At which strain along [0001] under uniaxial stress does the minimum direct gap of Si3N4 (P31c) reach 4.41 eV, within 0.01 eV? This was determined by PBEsol calculations in VASP 6.6.1. Only the following settings can be computed: -1.5, -1, -0.5 and 0 %.

The first run, at -1 %, gives 4.47 eV. The result lies too high, and one run alone does not indicate the direction of change. A second calculation at -1.5 % yields 4.40 eV. This value meets the target within the tolerance, and the search is therefore complete.